Worked example: tuning the density of TiAl (P4/mmm) through the biaxial strain in the (001) plane

Problem: at which biaxial strain in the (001) plane does the density of TiAl (P4/mmm) reach 3.831 g/cm³, within 0.008 g/cm³? We answer this with PBE calculations in VASP 6.6.1. Calculations are available only at the following settings: -1.5, 0, +1.5 and +3 %.

Starting at -1.5 %, the calculation yields 3.889 g/cm³. So far the result is too high. We know that stretching a crystal usually lowers its density. Following that, the next run uses +1.5 % and yields 3.776 g/cm³. Fitting a straight line to the last two results puts the target at roughly 0.0 %. Running at 0 %, the nearest setting, gives 3.830 g/cm³. So 0 % is the answer, giving 3.830 g/cm³.

Gathered in one place, the runs of this exercise are listed below in the sequence in which they were made.

| strain (%) | density (g/cm³) |
|---|---|
| -1.5 | 3.889 |
| 1.5 | 3.776 |
| 0 | 3.830 |